Locating a target volume per atom among crystals of space group Cmcm that contain carbon

The aim was to find which of 11 crystals of space group Cmcm that contain carbon has a volume per atom of 13.02 Å³ to within 0.20 Å³. Candidates were calculated one after another with VASP 6.6.1 at the PBE level.

The table below summarizes the mean atomic mass of the candidates, which was known prior to the search.

```json
[
  {"candidate": "LuFe2GeC", "mean atomic mass (u)": 74.3},
  {"candidate": "Nd2Al3Fe4C3", "mean atomic mass (u)": 52.4},
  {"candidate": "TmMn2GeC", "mean atomic mass (u)": 72.7},
  {"candidate": "V2CrSiC", "mean atomic mass (u)": 38.8},
  {"candidate": "V2CrGeC", "mean atomic mass (u)": 47.7},
  {"candidate": "Mn3FeC3", "mean atomic mass (u)": 36.7},
  {"candidate": "HoNi2GeC", "mean atomic mass (u)": 73.4},
  {"candidate": "ErFe2SiC", "mean atomic mass (u)": 63.8},
  {"candidate": "CaCr2GeC", "mean atomic mass (u)": 45.7},
  {"candidate": "Ni3SiC", "mean atomic mass (u)": 43.2},
  {"candidate": "Er2V4Al3C3", "mean atomic mass (u)": 54.6}
]
```

Earlier results for crystals of space group Cmcm that contain carbon show that those with a higher mean atomic mass mostly have a larger volume per atom. This trend was used to guide the choice of candidates.

The search was started with Mn3FeC3, giving 8.42 Å³. This result is too low, so a crystal with a higher mean atomic mass was chosen next: TmMn2GeC, whose mean atomic mass is 72.7 u. It gave 14.01 Å³. Fitting a straight line to the last two results pointed to a mean atomic mass of about 66.3 u. Next was ErFe2SiC, with 63.8 u, the nearest available. Result: 12.93 Å³. This crystal matches the target of 13.02 Å³ within the tolerance and was accordingly taken as the result of the search.